Search over strain along [0001] under uniaxial stress for a chosen transverse strain of BaSi2 (CdI2 type)

For BaSi2 (CdI2 type), the strain along [0001] under uniaxial stress is varied until the transverse strain reaches 0.49 % within 0.04 %. All runs use OFR2 in VASP. The set of permitted settings is limited to -2.4, -1.2, +1.2 and +2.4 %.

The first run, at +2.4 %, gives -0.42 %.

The result is too low, and because a crystal that is stretched in one direction usually shrinks across it, the search moves to -1.2 %. This run gives 0.23 %.

The linear estimate from the last two runs is about -2.6 %. The run at -2.4 %, the closest available setting, gives 0.47 %.

This value is close enough to the target, and the search stops here.